## Screening vanadium vacancies in crystals that contain oxygen for a specified defect formation energy

The aim here is to identify, among 9 vanadium vacancies in crystals that contain oxygen, a crystal whose defect formation energy equals 4.93 eV within 0.50 eV. Candidates are calculated one after another with PBEsol in VASP. For each candidate, the outward shift of the neighbours has been determined in earlier calculations. These values are collected below.

```
candidate  crystal structure                                     defect  mean outward shift of neighbours (Å)
LiMgVO4                 Cmcm                V vacancy, cell of 27 atoms                                  0.07
VCr2O4                spinel                V vacancy, cell of 27 atoms                                  0.13
Li3VO4                Pmn2_1                V vacancy, cell of 31 atoms                                 -0.43
VSnO4                   Cmmm                V vacancy, cell of 23 atoms                                  0.15
HfTiV2O8                Cmm2  V vacancy (site 2 of 2), cell of 23 atoms                                  0.21
NbVO4                P-42_1m                V vacancy, cell of 23 atoms                                  0.17
TaNbV2O8                Cmm2  V vacancy (site 2 of 2), cell of 23 atoms                                  0.18
TaVO5                 P4/nmm                V vacancy, cell of 27 atoms                                 -0.18
K2V2MnO7             P-42_1m                V vacancy, cell of 23 atoms                                 -0.41
```

Earlier results for vanadium vacancies in crystals that contain oxygen show that those with a larger outward shift of the neighbours mostly have a lower defect formation energy, and this guides the choice of candidates. For the V vacancy in VCr2O4, the first candidate, the calculation yields -0.08 eV. Being too low, this value points to a crystal with a smaller outward shift of the neighbours. The V vacancy in TaVO5, with -0.18 Å, is calculated next and gives 16.20 eV. The last two results, joined by a straight line, point to an outward shift of the neighbours of about 0.03 Å. This is best matched among the remaining candidates by the V vacancy in LiMgVO4 (0.07 Å), for which the value is 16.13 eV. On the basis of the results obtained so far and the criterion that guided the search, the desired crystal would be expected to have an outward shift of the neighbours between 0.07 Å and 0.13 Å. None of the remaining candidates falls within this interval, and the search therefore ends without a match. The closest result was that of the V vacancy in VCr2O4, at -0.08 eV.